Calculations with PET-OMAD-S in UPET are used to identify, among 9 crystals of space group R-3m, a crystal with a Young's modulus of 36.53 GPa, within 2.00 GPa. Candidates are taken one at a time. The candidates and their mean nearest-neighbour distances, taken from earlier calculations, are as follows.

```
candidate	mean nearest-neighbour distance (Å)
Hf2AgN3	2.117
In4Se3	2.872
Sn2TeS	2.955
ZrSn3Te8	2.912
La2PN	2.752
RbTlO2	2.455
NbMo4	2.652
Bi	3.078
NaTlO2	2.345
```

Among crystals of space group R-3m, earlier calculations indicate that those with a larger mean nearest-neighbour distance generally have a lower Young's modulus, and the selection was made on this basis.

Starting with Sn2TeS, the calculated value is 63.01 GPa. The value exceeds the target. The next candidate therefore has a larger mean nearest-neighbour distance: Bi, at 3.078 Å, which gives 37.79 GPa. This crystal is therefore the one sought.